I wanted to find the share of Pt replaced by Pd at which Pt3SeS5 (single layer) had a band gap of 1.392 eV, to within 0.030 eV, and ran PBEsol calculations in GPAW to find it. Only the settings 0, 33.3, 66.7 and 100 % were available for runs, so I could not check anything in between.

Starting at 66.7 %, I got 1.274 eV. The result fell short of the target, and I did not yet know which way to go, so I ran 100 % next to find out. It gave 1.142 eV.

A linear estimate from the previous two points gave about 37 %. I ran the nearest available setting, 33.3 %, which gave 1.388 eV. Since that was close enough to 1.392 eV, no further runs were needed.